**Matching a target volume per atom of GaInSeS2 (Cmc2_1) through adjustment of the strain along [010] under uniaxial stress**

At which strain along [010] under uniaxial stress does the volume per atom of GaInSeS2 (Cmc2_1) come to 23.08 Å³, within a tolerance of 0.02 Å³? Calculations with r2SCAN+D3(BJ), carried out in the unnamed code, are used to answer this. Runs were possible at -2.25, -1.5, -0.75 and 0 % only, and the discussion below is confined to these settings.

As a starting point, the calculation at 0 % gives 23.33 Å³.

At -1.5 %, the calculation gives 23.07 Å³. This setting was selected because the preceding value was too high and because stretching a crystal usually gives it more volume.

With this result, the target of 23.08 Å³ is met within the tolerance, and the search concludes after two runs.

By interpolation between the results, the setting for exactly 23.08 Å³ is estimated at about -1.442 %.